### Adjustment of the biaxial strain in the (0001) plane for a chosen in-plane stress of WS2 (P6_3/mmc)

I searched for the biaxial strain in the (0001) plane at which the calculated in-plane stress of WS2 (P6_3/mmc) equals -4.98 GPa within 1.00 GPa. All runs used LDA in SIESTA. Only a fixed set of settings could be run, namely -3, -1.5, +1.5 and +3 %.

I began at +3 %, which gave 8.62 GPa.

It is known that more stretching needs more tensile stress. Because the current value was too high, this pointed to -1.5 % as the next setting, and the run there gave -5.06 GPa.

The result meets the target of -4.98 GPa within the tolerance, which ended the search after two runs.